Target: a minimum direct gap of 3.38 eV for AlGa3O6 (R3), within 0.02 eV. Variable: biaxial strain in the (10-10) plane. Method: PBEsol in Quantum ESPRESSO. The available settings are limited to -1.6, -0.8, 0, +0.8 and +1.6 %.

Run 1 at 0 % yields 3.50 eV. The result exceeds the target, but one point does not fix the direction. Second run at +0.8 %: 3.37 eV. This meets the target of 3.38 eV within tolerance, so no further runs are needed. Exactly 3.38 eV corresponds, by interpolation, to about +0.738 %.